Which pressure brings the mean nearest-neighbour distance of ZrTiSiGe (Pm) to 2.524 Å, give or take 0.003 Å? Runs with LDA in GPAW 26.7.0 settle it. The available runs cover 0, 3, 6, 9 and 12 GPa and nothing in between.

A first run at 0 GPa returns 2.556 Å. So far the result is too high, and pressure usually brings the atoms closer together. That points the search toward 6 GPa, where the value becomes 2.525 Å. The value meets the target of 2.524 Å within the tolerance. The search is complete after two runs.